## Adjusting the pressure to reach a set density in NbPt3Se2S6 (P2/m)

The pressure at which the density of NbPt3Se2S6 (P2/m) attains 8.147 g/cm³, within 0.050 g/cm³, was located by means of PBE+D3(BJ) calculations in GPAW. Runs are available at 0, 2, 4, 6 and 8 GPa and at no other settings.

The first calculation, at 0 GPa, gave 7.606 g/cm³. The next setting, 4 GPa, was selected on physical grounds: the value so far was too low, and pressure raises the density. This run gave 8.158 g/cm³. The result is within the tolerance, and no further runs were needed. In total the search took two runs.